The search covers 12 crystals of four elements for an effective electron mass of 0.404 mₑ ± 0.010 mₑ. Each candidate is calculated separately with PBEsol in FLEUR.

The table lists the minimum direct gap of every candidate, taken from earlier calculations.

| candidate | structure | minimum direct gap (eV) |
|---|---|---|
| Cs2YAgCl6 | Fm-3m | 4.0 |
| Sc2AlInN4 | I-4m2 | 1.5 |
| KLaTi2O6 | Fm-3m | 1.8 |
| ScAl2InO6 | R3 | 3.5 |
| Li3Al2GaO6 | C2/m | 5.4 |
| ScGaIn4N6 | C2/m | 0.5 |
| BaHf2PbO6 | Pmm2 | 3.7 |
| Mg4ZnCdO6 | P-3m1 | 2.2 |
| Mg2ZrHfO6 | P4/mmm | 1.1 |
| SrZnNF | P4/nmm | 1.4 |
| AlGaAsP | P3m1 | 1.2 |
| Y2Sc2InN5 | R-3m | 1.2 |

The choice is guided by earlier results for crystals of four elements: where the minimum direct gap is larger, the effective electron mass is mostly larger as well.

Candidate one, Mg4ZnCdO6, yields 0.361 mₑ. The result is below target. Next is BaHf2PbO6, with a larger minimum direct gap of 3.7 eV, giving 0.941 mₑ. The value is too high. ScAl2InO6, whose minimum direct gap is smaller at 3.5 eV, gives 0.411 mₑ. ScAl2InO6 meets the target with 0.411 mₑ, after three runs.